## Reaching a chosen uniaxial stress in NaSn3 (Cu3Au type) by adjusting the strain along [001] under uniaxial stress

For NaSn3 (Cu3Au type), the strain along [001] under uniaxial stress giving a uniaxial stress of 0.49 GPa within 0.03 GPa is sought through r2SCAN calculations in VASP. We considered exclusively the values -2.4, -1.2, +1.2 and +2.4 %.

Starting from -2.4 %, the result is -0.75 GPa.

At this stage the result is too low. It is known that more stretching needs more tensile stress. The search therefore moves to +1.2 %, which yields 0.48 GPa.

Agreement with the target of 0.49 GPa is within the tolerance, which concludes the search after two runs.